### Which of the crystals of space group P6_3/mmc that contain boron has the wanted density of states near the Fermi level

Which of 11 crystals of space group P6_3/mmc that contain boron has a density of states near the Fermi level of 0.57 states/eV per atom, within 0.01 states/eV per atom? We calculate the density of states near the Fermi level for one candidate at a time, using r2SCAN in GPAW.

Below is the mean nearest-neighbour distance of each candidate. These numbers are from earlier calculations.

```
candidate  mean nearest-neighbour distance (Å)
RuB2                                     1.960
Zr2InB                                   2.590
LiB                                      1.941
MgB                                      2.062
MoB2                                     1.946
AgB                                      2.046
InSiB                                    2.399
PtB                                      1.980
WB2                                      1.935
InBC                                     2.036
ReB2                                     1.954
```

For crystals of space group P6_3/mmc that contain boron, earlier results show that the mean nearest-neighbour distance and the density of states near the Fermi level mostly rise together. So a larger mean nearest-neighbour distance points to a higher density of states near the Fermi level. I chose candidates with this in mind. First we calculate PtB. It gives 0.36 states/eV per atom. This is too low. So we pick a crystal with a larger mean nearest-neighbour distance: Zr2InB, with 2.590 Å. It gives 0.57 states/eV per atom. This is within the tolerance of the target. So this is the crystal we were looking for.